Solving for the biaxial strain in the (001) plane at which Mg2ZnCdO4 (Pm) reaches a target strain normal to the plane

The question is at which biaxial strain in the (001) plane the strain normal to the plane of Mg2ZnCdO4 (Pm) reaches 1.0 %. A tolerance of 0.2 % is allowed. Calculations with SevenNet-l3i5 in SevenNet answer it. The search is limited to the settings -2, -1, +1 and +2 %.

At +2 %, the first run yields −2.0 %.

The value so far is too low. We know that a crystal that is stretched in a plane usually gets thinner across it. The next setting is therefore +1 %. It gives −1.0 %.

A straight line through the last two runs reaches the target at about −1.0 %. The nearest available setting is −1 %. It gives 1.0 %.

The target of 1.0 % is met within the tolerance. The search stops here.